# Finding a crystal of chosen effective electron mass among crystals of space group I-4

Among 9 crystals of space group I-4, the task is to find a crystal whose effective electron mass is 0.65 mₑ to within 0.02 mₑ. The effective electron mass is calculated with LDA, in VASP 6.6.1, candidate by candidate.

Below is the minimum direct gap of each candidate, taken from earlier calculations.

```
candidate,minimum direct gap (eV)
ZnAlInS4,2.167
BAsO4,4.941
Sc2CdS4,2.611
YInAg2Se4,0.982
Ga2CdTe4,1.106
GeSn5N8,0.477
HfGe5N8,1.663
SrTiSnPbO6,2.897
BeTeO4,2.794
```

Earlier results suggest that, within crystals of space group I-4, the effective electron mass is mostly larger where the minimum direct gap is larger. This informs the next choice.

Starting with Ga2CdTe4, the calculated effective electron mass is 0.30 mₑ. As the value is below the target, ZnAlInS4 is chosen next for its larger minimum direct gap of 2.167 eV. It yields 0.23 mₑ. The result for ZnAlInS4 moved away from the target, against the rule of thumb, so the minimum direct gap is not all that counts. The search continues. As the value is below the target, SrTiSnPbO6 is chosen next for its larger minimum direct gap of 2.897 eV. It yields 0.62 mₑ. Below target. Next is BAsO4, whose minimum direct gap is larger, at 4.941 eV. It returns 0.65 mₑ. This crystal is the one sought, and the search ends.